## Searching crystals that contain tin for a target transverse speed of sound

Using PET-MAD-S 1.6 in UPET, the transverse speed of sound is calculated candidate by candidate until one of the 11 crystals that contain tin comes within 0.05 km/s of 2.60 km/s. Each candidate's mean nearest-neighbour distance comes from earlier calculations and is shown in the following table.

```
candidate,mean nearest-neighbour distance (Å)
Si4SnC5 (P3m1),1.902
Si3Ge2Sn3 (Cm),2.520
ZnIrRuSn (P4mm),2.660
GeSn3C2 (Cmc2_1),2.271
Si5Sn3 (P-43m),2.475
SnPbF4 (P4/mmm),2.531
Si2Ge3Sn (C222_1),2.446
GeSn (rock salt),2.882
KSn2AsBr2 (P-6m2),3.084
Sn4SeS7 (R3m),2.590
CdSn2PbS4 (P4/mmm),2.893
```

Earlier results for crystals that contain tin show that those with a larger mean nearest-neighbour distance mostly have a lower transverse speed of sound. This guides the choice of candidates.

1. Starting with Si2Ge3Sn, the calculation gives 2.94 km/s.
2. The result exceeds the target. Moving to a larger mean nearest-neighbour distance, the next candidate is Si3Ge2Sn3 (2.520 Å), which gives 2.56 km/s.

The search ends here, since this crystal meets the target of 2.60 km/s.